NiGe (Pnma): the biaxial strain in the (010) plane that gives the wanted volume per atom

For NiGe (Pnma), the biaxial strain in the (010) plane giving a volume per atom of 13.44 Å³ (within 0.01 Å³) is determined by a series of r2SCAN+SOC runs in the unnamed code. No settings other than -0.8, 0, +0.8 and +1.6 % were considered in the runs.

Starting at -0.8 %, a value of 13.21 Å³ is obtained. The result is too low, and stretching a crystal usually gives it more volume. The next setting is therefore +0.8 %, for which 13.37 Å³ is obtained.

From the last two runs, a straight line suggests about +1.50 %. The closest setting available is +1.6 %, which yields 13.44 Å³. This is within the tolerance, and the search is ended.